**Finding the pressure that gives CdTe (wurtzite) a chosen minimum optical phonon frequency**

The aim is to find the pressure at which CdTe (wurtzite) has a minimum optical phonon frequency of 25.1 cm⁻¹, within 0.6 cm⁻¹. The runs use PBEsol in VASP 6.6.1. Calculations are available only at 0, 1.5, 3 and 4.5 GPa.

The first run is made at 3 GPa. The result is 21.2 cm⁻¹. The result is too low. A second run at 1.5 GPa shows the direction. It gives 25.3 cm⁻¹.

The result lies within the tolerance. No further runs were needed. Interpolating between the runs, exactly 25.1 cm⁻¹ corresponds to about 1.57 GPa.